So here's the problem: of 12 crystals that contain aluminium, which one has a band gap of 0.8 eV, to within 0.2 eV? We'll compute the band gap one candidate at a time, with PBEsol in VASP 6.6.1.

So before starting, here is the formation energy of each candidate, as found in earlier calculations.

```
candidate     structure  formation energy (eV/atom)
AlGa2BP4            R3m                      -0.269
AlIn2As3         C222_1                      -0.271
Hf3Ti3Al2Ni        Amm2                      -0.292
La3AlO6            P3m1                      -3.114
AlGaO3              R32                      -2.542
Al7BP8              R3m                      -0.443
Gd2AlGaO6          C2/m                      -2.936
AlGa2InSb3As         Pm                      -0.103
Sr3NbAlO7          I4mm                      -3.039
Al6Ni            I4/mmm                      -0.190
Al2InBP4             Cm                      -0.213
YAl3O6              R-3                      -3.247
```

Earlier results for crystals that contain aluminium show that those with a higher formation energy mostly have a smaller band gap. That gives us a way to choose the next candidate.

First we calculate Al2InBP4. The result is 0.4 eV. Too low. We go to a lower formation energy and take Al7BP8, whose formation energy is -0.443 eV/atom. That gives 1.0 eV. That is within the tolerance, so this crystal is the one we were looking for, found after two runs.